We sought the pressure at which the Fermi velocity of Pd (fcc) reached 3.002 ×10⁵ m/s to within 0.007 ×10⁵ m/s, using PBEsol calculations in Quantum ESPRESSO. The search was limited to the settings for which runs were possible, namely 0, 2, 4, 6 and 8 GPa.

At 8 GPa, the first result was 3.066 ×10⁵ m/s. With the first run at one end of the range and its value too high, the remaining settings all lay on one side. We ran 6 GPa next and obtained 3.034 ×10⁵ m/s. From a straight line through the last two points, the target lay at about 4.0 GPa. The run at 4 GPa, the nearest setting, gave 3.001 ×10⁵ m/s. It was within the tolerance, so the search stopped there.